# The Young's modulus across crystals that contain hafnium and the choice of a candidate

In this protocol the Young's modulus of 11 crystals that contain hafnium is calculated one crystal after the other with PET-MAD-S 1.6 in UPET 0.3.1 until one of them reaches 327.94 GPa within 9.00 GPa. The table below gives, for each candidate, the mean nearest-neighbour distance obtained in earlier calculations.

```
candidate,structure,mean nearest-neighbour distance (Å)
HfN,rock salt,2.265
Hf4CdPd,C2/m,2.934
HfMoCN,P3m1,2.189
BaHfMoO6,F-43m,2.040
HfTl2As2S6,P-3,2.460
HfW2MoSi5,Cm,2.563
Hf2AsP,P6_3/mmc,2.606
Hf2Mo2CN3,R-3m,2.214
Zr5Hf3Si8,Pm,2.575
HfPtSi2,Pmc2_1,2.540
Zr3Hf3C5N,P31m,2.312
```

In earlier results for crystals that contain hafnium, those with a larger mean nearest-neighbour distance have mostly shown a lower Young's modulus, and the selection of candidates relies on this.

1. The search starts with HfPtSi2, whose Young's modulus is calculated to be 156.21 GPa.
2. This is too low, so the next candidate should have a smaller mean nearest-neighbour distance. We choose HfMoCN, whose mean nearest-neighbour distance is 2.189 Å, and obtain 379.68 GPa.
3. The straight line through the last two results hits the target near 2.270 Å in mean nearest-neighbour distance. Of the crystals left, HfN is nearest, with 2.265 Å. It comes out at 329.47 GPa.

That agrees with the target of 327.94 GPa closely enough, so this is the crystal in question, and the search stops.